Target: a minimum direct gap of 1.46 eV for Mo2SeS3 (P3m1), within 0.01 eV. The strain along [1-100] under uniaxial stress is varied in LDA runs with FLEUR. The structures were relaxed beforehand with PBE+D3(BJ), a different method. The only available settings are -3, -1.5, 0, +1.5 and +3 %.

The first run, at 0 %, gives 1.33 eV.

Too low. One run gives no direction, so the second is at -3 %, giving 1.46 eV. That is close enough to the target of 1.46 eV, and the search stops after two runs.